At what share of Cl replaced by Br does the entropy at 298 K of KCl (rock salt) reach 44.0 J/(K·mol of atoms), within 0.3 J/(K·mol of atoms)? To be settled by PET-OMAD-S calculations in UPET. Possible settings for the runs: 0, 25, 50, 75 and 100 % only.

Began at 0 % and got 42.1 J/(K·mol of atoms). A value below the target at the end of the range leaves only one direction open. The run with 50 % comes next and gives 45.9 J/(K·mol of atoms). A straight line through the last two runs reaches the target at about 25 %. Nearest available setting is 25 %, which gives 44.1 J/(K·mol of atoms). This is close enough to 44.0 J/(K·mol of atoms), so the search ends here, after three runs.